We have been determining, by calculation with Stillinger-Weber in LAMMPS, which strain along [11-20] under uniaxial stress gives ZnHgS2 (P3m1) a density of 6.09 g/cm³ to within 0.01 g/cm³. Only the settings -3, -1.5, 0, +1.5 and +3 % were available for runs, and no values between them have been computed.

We began at 0 % and obtained 6.14 g/cm³. The value obtained so far was too high, and since stretching a crystal usually lowers its density, the search moved to +3 %, which gave 6.08 g/cm³. That is close enough to the target of 6.09 g/cm³, and no further runs were needed. Exactly 6.09 g/cm³ would, on interpolating between the runs, be reached at about +2.50 %.